**The pressure that gives Al12CuAgIr2 (P3m1) a chosen mean nearest-neighbour distance**

Here, PBEsol calculations in VASP 6.6.1 locate the pressure that gives Al12CuAgIr2 (P3m1) a mean nearest-neighbour distance of 2.535 Å to within 0.006 Å. Only the settings 0, 5, 10, 15 and 20 GPa are available for this search.

The search begins at 10 GPa, which yields 2.462 Å. So far the result is too low, and pressure usually brings the atoms closer together. The next run therefore uses 0 GPa and yields 2.533 Å. With this result inside the tolerance, the search concludes after two runs.